Among 10 crystals that contain calcium, I am looking for one with an effective hole mass of 0.287 mₑ, within 0.030 mₑ. I calculate the effective hole mass one candidate at a time with WC in FLEUR. I did not relax the structures in this step. They come from an earlier relaxation with PBEsol.

The table below gives the minimum direct gap of each candidate, as known from earlier calculations.

| candidate | minimum direct gap (eV) |
|---|---|
| CaMg2Bi2 (P-3m1) | 0.5 |
| Ca2AsCl (R-3m) | 1.4 |
| CaHfS3 (P3m1) | 1.4 |
| CaBe2P2 (P-3m1) | 1.4 |
| CaZn2As2 (P-3m1) | 0.4 |
| CaMgO2 (R-3m) | 4.4 |
| RbCaBr3 (cubic perovskite) | 4.4 |
| CaPb3Se2S2 (R-3m) | 0.6 |
| Ca2AsBr (R-3m) | 1.5 |
| CaPbSe2 (R-3m) | 1.3 |

Among crystals that contain calcium, earlier results show that a larger minimum direct gap mostly goes with a larger effective hole mass. I let this guide which candidate to try.

Starting with CaMgO2, I get 0.877 mₑ for the effective hole mass. Above target, so the next candidate is Ca2AsBr, with a smaller minimum direct gap of 1.5 eV. It gives 0.545 mₑ. The value is above the target. I therefore chose CaMg2Bi2, with its smaller minimum direct gap of 0.5 eV, and got 0.096 mₑ. From a linear estimate over the last two runs, the minimum direct gap should be about 0.9 eV. The closest remaining candidate is CaPb3Se2S2 at 0.6 eV, which gives 0.169 mₑ. The value is below the target. I therefore chose CaPbSe2, with its larger minimum direct gap of 1.3 eV, and got 0.268 mₑ. With this result, I have found the crystal I was looking for, after five runs.